At which share of Cl replaced by Br does the volume per atom of ZrHfCl8 (P2) reach 28.61 Å³, within 0.40 Å³? We answer this with PET-MAD-S 1.6+D3(BJ) calculations in UPET 0.3.1. The choice of settings is limited to 0, 37.5, 50, 87.5 and 100 %.

A first run at 0 % returns 27.28 Å³.
The first result, taken at an end of the range, was too low. This leaves only one direction open. Running with 50 % gives 29.95 Å³.
The last two runs define a line that meets the target near 25 %. Running at 37.5 %, the nearest setting, gives 29.36 Å³.
The search ends without a setting inside the tolerance. The results for 0 % and 37.5 %, which are neighbours, enclose the target of 28.61 Å³. Of these, 37.5 % comes closest with 29.36 Å³. Drawing a straight line between them gives about 24 % for the target.